**Finding the isotropic strain at which TlBr (CsCl type) reaches a target volume per atom**

To find the isotropic strain that brings the volume per atom of TlBr (CsCl type) to 27.87 Å³ (tolerance 0.20 Å³), we ran a series of PBEsol calculations in the unnamed code. Only the settings -3, -2.5, -2, -1.5, -1, 0, +0.5, +1, +1.5, +2 and +3 % are accessible in the present set of runs.

The first run, at -2 %, gives 28.23 Å³. At this stage the result was too high. It is known that a stretched lattice has more volume per atom, so -3 % was chosen next, giving 27.37 Å³.

From a straight line through the two most recent points, the target lies at roughly -2.42 %. At -2.5 %, the closest setting available, we obtain 27.80 Å³. Since this result is within the tolerance, no further runs were needed. In total, the search took three runs.